For SiSn7 (P3m1), the question is which biaxial strain in the (10-10) plane gives a mean nearest-neighbour distance of 2.7680 Å, to within 0.0010 Å. It is answered with PBE calculations in the unnamed plane-wave code. Runs can be performed only at -0.75, 0, +0.75 and +1.5 %.

First run: 2.7781 Å at 0 %.

With the result too high and given that stretching a crystal usually moves its atoms apart, the search moves to −0.75 %: 2.7681 Å. This is within the tolerance, so the search ends.